# Search for a specific effective electron mass among crystals of four elements

Among 11 crystals of four elements, I looked for one with an effective electron mass of 0.66 mₑ (within 0.03 mₑ), calculating candidates one by one with LDA in SIESTA 5.4.2. Earlier calculations provide the minimum direct gap for every candidate, as shown in the following table.

| candidate | minimum direct gap (eV) |
|---|---|
| AlGaIn3N5 (R3m) | 0.44 |
| SrCaZr2O6 (I-42m) | 3.73 |
| BaHf2PbO6 (Pmm2) | 3.67 |
| Al2CuAsTe2 (I-4m2) | 0.92 |
| YScGaN3 (P3m1) | 1.67 |
| RbMgBO3 (P6_3/mmc) | 4.26 |
| Cs3TaNb2O9 (P4mm) | 2.47 |
| Al5Sb2As2P (R3m) | 0.60 |
| GaInSeS (Cm) | 1.26 |
| Pb3TeSeS (P3m1) | 0.38 |
| HfAl2PbO6 (P4/mmm) | 3.03 |

Earlier results for crystals of four elements show that those with a larger minimum direct gap mostly also have a larger effective electron mass, and this is used to guide the choice of candidates.

For the first candidate, Al2CuAsTe2, the effective electron mass comes out as 0.22 mₑ. Since the result is below the target, I chose a crystal with a larger minimum direct gap, namely HfAl2PbO6 (3.03 eV), which gave 0.49 mₑ. That is too low, so the next candidate should have a larger minimum direct gap: SrCaZr2O6, at 3.73 eV. It gave 0.91 mₑ. Draw a straight line through the last two points. It reaches the target at a minimum direct gap of roughly 3.31 eV. BaHf2PbO6, at 3.67 eV, is the closest match left. It gives 0.91 mₑ. I have to report that the search did not turn up the crystal. From the data collected so far, and following the selection rule, its minimum direct gap ought to lie between 3.03 eV and 3.67 eV. No candidate that has not yet been tried sits in that window. For reference, the closest result was 0.49 mₑ for HfAl2PbO6.